For Cs2InCuI6 (Fm-3m), which pressure brings the density to 5.2 g/cm³, give or take 0.1 g/cm³? We find out by running r2SCAN in the unnamed code. In this set of calculations, runs are possible at 0, 1, 2 and 4 GPa and nowhere in between.

Our first calculation is at 0 GPa, and it gives 5.0 g/cm³. The current value is too low. From physics, pressure raises the density, so the search moves on to 1 GPa. The result is 5.2 g/cm³. This lands close enough to 5.2 g/cm³, and we stop.